Which of 15 crystals with the spinel structure has a band gap of 6.341 eV, within 0.200 eV? The band gap is calculated for one candidate at a time with LAK in VASP. The calculations start from structures relaxed beforehand with PBEsol.

The mean atomic mass of each candidate is already known and is listed below.

```
candidate  mean atomic mass (u)
Fe2GeS4                   44.65
Lu2ZnS4                   77.65
ZnIn2O4                   51.29
Ni2CuTe4                  98.76
Cr2CuSe4                  69.06
Lu2CdS4                   84.37
Lu2HgS4                   96.97
Mg2SiO4                   20.10
ZnAl2O4                   26.19
Ni2AgTe4                 105.09
MgAl2O4                   20.32
TiNi2O4                   32.75
ZnGa2O4                   38.40
GeFe2O4                   35.47
MnGa2O4                   36.91
```

For crystals with the spinel structure, earlier calculations indicate that the band gap is mostly smaller where the mean atomic mass is higher. The selection of candidates follows this trend. The first candidate is ZnGa2O4, with a band gap of 3.449 eV. The value lies below the target, so Mg2SiO4, whose mean atomic mass of 20.10 u is lower, is calculated next, giving 6.166 eV. With the target of 6.341 eV met within the tolerance, the search ends here, after two runs, with this crystal.